The minimum direct gap is to be calculated, candidate by candidate, for 11 crystals that contain germanium until one matches 0.38 eV within 0.09 eV. All runs use r2SCAN+rVV10 in the unnamed plane-wave code.

Previous calculations provide the following values of mean nearest-neighbour distance for the candidates:

```json
[
  {"candidate": "AlGeTe3 (P-31m)", "mean nearest-neighbour distance (Å)": 2.5911},
  {"candidate": "GePS3 (Pc)", "mean nearest-neighbour distance (Å)": 2.1087},
  {"candidate": "Ge2Sn2Se3S (Pm)", "mean nearest-neighbour distance (Å)": 2.5812},
  {"candidate": "TiGeO4 (Cmmm)", "mean nearest-neighbour distance (Å)": 1.9028},
  {"candidate": "Ge2SnSe3S3 (P31m)", "mean nearest-neighbour distance (Å)": 2.4972},
  {"candidate": "GeSb2Te4 (R-3m)", "mean nearest-neighbour distance (Å)": 2.9854},
  {"candidate": "PbGeO3 (R32)", "mean nearest-neighbour distance (Å)": 2.0177},
  {"candidate": "MgHfGe2O5 (P3m1)", "mean nearest-neighbour distance (Å)": 2.0106},
  {"candidate": "GeSeS (P3m1)", "mean nearest-neighbour distance (Å)": 2.4696},
  {"candidate": "GeC (zinc blende)", "mean nearest-neighbour distance (Å)": 1.9744},
  {"candidate": "Ge2SnO6 (C222)", "mean nearest-neighbour distance (Å)": 1.7489}
]
```

Earlier results for crystals that contain germanium show that a larger mean nearest-neighbour distance mostly goes with a smaller minimum direct gap, which guides the choice of candidates.

1. Starting with TiGeO4, we obtain a minimum direct gap of 1.71 eV.
2. Since the value lies above the target, we choose GeSeS, a crystal with a larger mean nearest-neighbour distance (2.4696 Å). It returns 1.01 eV.
3. The last two results, joined by a straight line, point to a mean nearest-neighbour distance of roughly 2.9797 Å. GeSb2Te4, with 2.9854 Å, is nearest among those left and returns 0.36 eV.

No further candidates need to be examined, since this crystal meets the tolerance.